For Fe2NiPdB2 (Cm), the task is to find the shear strain between [100] and [010] at which the mean nearest-neighbour distance comes to 2.0862 Å, give or take 0.0010 Å. The runs were done with PET-OMat-S in UPET 0.3.1. Since the calculations can only be done at 0, +2.25, +4.5 and +6.75 %, the question really comes down to which of these settings gets closest.

I started at 0 %, which gives 2.1013 Å.

Starting at an extreme setting has a useful consequence here: the value was too high, so every remaining candidate lies on the same side. The next run used +2.25 % and returned 2.0933 Å.

A linear estimate from the last two runs suggests +4.2 %. I ran the nearest available setting, +4.5 %, and got 2.0855 Å.

That is close enough to 2.0862 Å, so no further runs were needed.